**Search over biaxial strain in its plane for a target band gap of GeSn3Se7S (single layer)**

The aim was to find the biaxial strain in its plane at which the band gap of GeSn3Se7S (single layer) reached 0.608 eV, within 0.007 eV. This was answered with PBE+D3(BJ) calculations in PySCF 2.15.1. The structures used here came from an earlier relaxation with PBEsol. The set of settings was fixed in advance at -1, 0, +1 and +2 %, so runs could be made at these values only.

The run at −1 % came first and gave 0.471 eV. With the first run already at the end of the available settings and its result too low, only one side was left to search. The run at +1 % followed and gave 0.566 eV. A straight line through the last two runs reached the target at about +1.9 %. The nearest setting available, +2 %, gave 0.611 eV. That met the target of 0.608 eV within the tolerance, so the search stopped.